I wanted the strain along [001] under uniaxial stress at which Ge2Sn2TeSeS2 (Pm) has a transverse strain of 0.299 %, to within 0.050 %. To find it, I ran rev-vdW-DF2 in VASP 6.6.1. Runs are possible at -1.6, -0.8, +0.8 and +1.6 % and at no other settings.

I started at -0.8 %, which gives 0.196 %. The result so far is too low. Since a crystal that is stretched in one direction usually shrinks across it, I moved to -1.6 %, which gives 0.437 %. I stopped here without a setting that works. The neighbours -1.6 % and -0.8 % give results on either side of 0.299 %, and neither falls within the tolerance. -0.8 % comes closest with 0.196 %. Interpolating linearly between them gives about -1.14 %.